Among 17 crystals with the rock-salt structure, I want the one whose maximum zone-centre phonon frequency without LO shift comes to 131.7 cm⁻¹ within 20.0 cm⁻¹. The maximum zone-centre phonon frequency without LO shift is calculated with PET-OMAD-S in UPET 0.3.1, candidate by candidate.

The volume per atom of every candidate is known from earlier calculations. I list them here.

```
candidate  volume per atom (Å³)
TlI                        40.6
YSb                        28.6
VN                          8.4
HfSi                       18.5
CdS                        19.7
LaN                        18.5
CdTe                       26.9
BiTe                       32.6
RbI                        48.5
TaN                        10.5
AgI                        26.8
LiF                         8.0
SrO                        16.8
NbC                        11.0
LiCl                       16.2
HgTe                       27.0
PbS                        25.7
```

For crystals with the rock-salt structure, earlier results suggest that the maximum zone-centre phonon frequency without LO shift is mostly lower where the volume per atom is larger. I pick candidates on that basis. The first crystal I calculate is SrO, with a maximum zone-centre phonon frequency without LO shift of 194.8 cm⁻¹. Since the value is too high, I pick CdS, whose volume per atom is larger at 19.7 Å³. Result: 145.5 cm⁻¹. It matches 131.7 cm⁻¹ within the tolerance, so this is the crystal I wanted.